Among 9 point defects in crystals that contain aluminium, the aim is a substitution energy of 4.68 eV (tolerance 0.20 eV). Candidates are calculated one by one using PBE in VASP.

Earlier calculations give the distance to the site's neighbours of each candidate:

| candidate | crystal structure | defect | mean distance to neighbours (Å) |
|---|---|---|---|
| AlCo | P4/mmm | Zn-doped, −0.5% biaxial strain in the (001) plane, cell of 32 atoms | 2.48 |
| Al6Cu2Ru | P-3m1 | Fe-doped, cell of 36 atoms | 2.48 |
| AlN | wurtzite | C-doped, cell of 36 atoms | 1.97 |
| Zr2AlN | P6_3/mmc | In-doped, cell of 32 atoms | 3.15 |
| Ta2Al5Ag | P4/mmm | Cu-doped, cell of 32 atoms | 2.80 |
| LaSc2AlO6 | R3 | Sn-doped, cell of 40 atoms | 2.27 |
| Ti2AlN | P6_3/mmc | In-doped, cell of 32 atoms | 2.95 |
| AlGaSbAs | R3m | Se-doped, +2% biaxial strain in the (0001) plane, cell of 28 atoms | 2.67 |
| ZnAl6 | R-3m | Si-doped, cell of 28 atoms | 2.83 |

Guided by earlier results for point defects in crystals that contain aluminium, in which the substitution energy is mostly lower where the distance to the site's neighbours is larger, the search proceeds accordingly.

The first candidate is Fe-doped Al6Cu2Ru, with a substitution energy of 0.82 eV.

The value is too low. Next comes C-doped AlN, with a smaller distance to the site's neighbours of 1.97 Å, giving 4.73 eV.

After two runs, this crystal is identified as the one sought.